Among 12 crystals of four elements, the aim is to find one with a mean nearest-neighbour distance of 1.944 Å, within 0.030 Å, by calculating the mean nearest-neighbour distance with SevenNet-l3i5 in SevenNet for one candidate after another. Each candidate's mean atomic mass is known beforehand and appears in the table below.

```
candidate,mean atomic mass (u)
LuGaIn2O6 (R3),57.03
Ag2AuAsO4 (I-42m),68.95
HfSiGeS6 (P2),52.40
LaCeTa2Te2 (P4mm),149.35
LaScTi2O6 (Cm),37.56
Mg2GaAgS4 (Pmn2_1),44.31
Al3NiCuPt (P4mm),66.38
Mg3ZnSeS3 (Pm-3m),39.18
ZrFePb2O6 (Fm-3m),65.75
LaLuAl2O6 (P4/mmm),46.38
CdSiH3F3 (Pmmm),25.06
Al4CdCuO8 (F-43m),29.42
```

For crystals of four elements, earlier results indicate that the mean nearest-neighbour distance is mostly larger where the mean atomic mass is higher. The search uses this as a guide.

First comes HfSiGeS6, with a mean nearest-neighbour distance of 2.206 Å. Next, because the value is too high, comes CdSiH3F3, whose mean atomic mass of 25.06 u is lower. Its result is 1.732 Å. Linear estimation from the last two results suggests a mean atomic mass of about 37.29 u. Nearest among those left is LaScTi2O6, with 37.56 u, which gives 2.022 Å. On a straight line through the two latest results, the target lies near a mean atomic mass of 34.20 u. Among the remaining candidates, Al4CdCuO8 (29.42 u) is closest and yields 1.954 Å. The crystal thus meets the target within the tolerance, and the search ended.